At which biaxial strain in the (001) plane does the Fermi velocity of NbAlCuRu (Pmmm) reach 5.33 ×10⁵ m/s, within 0.02 ×10⁵ m/s? You answer this with r2SCAN calculations in VASP. Only the settings 0, +0.8, +1.6 and +2.4 % are available for runs.

The search begins at 0 %, which gives 5.57 ×10⁵ m/s. The first value is too high, and the setting behind it already lies at the edge of the range. The remaining candidates all lie on one side, and +0.8 % comes next. It yields 5.46 ×10⁵ m/s. From a linear estimate, the target lies at about +1.75 %. You run the nearest setting, +1.6 %, which gives 5.34 ×10⁵ m/s. With this result the search is complete.